## Search over biaxial strain in the (0001) plane for a target minimum direct gap in BeO (wurtzite)

Calculations with PBE in GPAW 26.7.0 serve to locate the biaxial strain in the (0001) plane at which BeO (wurtzite) reaches a minimum direct gap of 7.81 eV, within 0.01 eV. All calculations start from structures previously relaxed with PBEsol. Only the settings -1.5, -1, -0.5 and 0 % were available for the runs.

With the setting at 0 %, the first result is 7.57 eV.
With the first setting already at the limit of the range and its result too low, every remaining candidate lies on one side. Next in line is −0.5 %, with a result of 7.68 eV.
From a linear estimate through the last two runs, the target lies near −1.09 %, so the next run is at −1 %, the closest setting available. It gives 7.75 eV.
A straight line through the last two runs reaches the target at about −1.43 %. The nearest available setting is −1.5 %, which gives 7.81 eV.
With this value inside the tolerance, the search stops after four runs.

In the table below, the runs described so far are listed in the order in which they were carried out.

```
strain (%)  minimum direct gap (eV)
0                              7.57
−0.5                           7.68
−1                             7.75
−1.5                           7.81
```